The aim is to find the biaxial strain in its plane that brings the electron affinity of NbIBrO (single layer) to 4.727 eV, with a tolerance of 0.006 eV. Runs were done with PBEsol in CP2K. Only a fixed set of settings can be used for the runs, namely -0.75, 0, +0.75 and +1.5 %.

The initial run was done at 0 % and yields 4.774 eV. As the result is too high and the direction is not yet clear from one point, −0.75 % was tried as well. This gives 4.801 eV.

The linear estimate based on the last two points is about +1.31 %. Since +1.5 % is the nearest setting that can be used, it was run next and yields 4.679 eV. From a straight line through the two most recent results, the target should be met near +0.61 %. The run was made at +0.75 %, the nearest possible setting, giving 4.724 eV. The target of 4.727 eV is thus met within tolerance, and the search stops here.